Here is how I found the strain along [0001] under uniaxial stress at which MgPb2TeSe2 (P-3m1) has a minimum direct gap of 0.729 eV, to within 0.005 eV. All runs were done with PBEsol in GPAW 26.7.0. Bear in mind that the calculations can be set up at 0, +0.8, +1.6 and +2.4 % and at no other settings.

The first run, at 0 %, gave 0.698 eV.

With the first run at the very end of the range and its value too low, there was just one direction left to go. +0.8 % came next and gave 0.732 eV.

Since this lies within the tolerance, the search was complete after two runs.